The question to be answered is at which shear strain between [110] and [001] the mean nearest-neighbour distance of KNbO3 (P4mm) reaches 2.069 Å, within 0.001 Å. It is answered by calculations with PBEsol in VASP. Calculations can be carried out at the following settings only: 0, +1.8, +3.6 and +5.4 %.

First, the calculation is carried out at 0 %. The result is 2.097 Å.

The first run was made at the extreme setting, and the value obtained is too high. Only settings on one side remain, so +1.8 % is taken next. It gives 2.070 Å.

The result agrees with the target within the tolerance, so the search is stopped after two runs.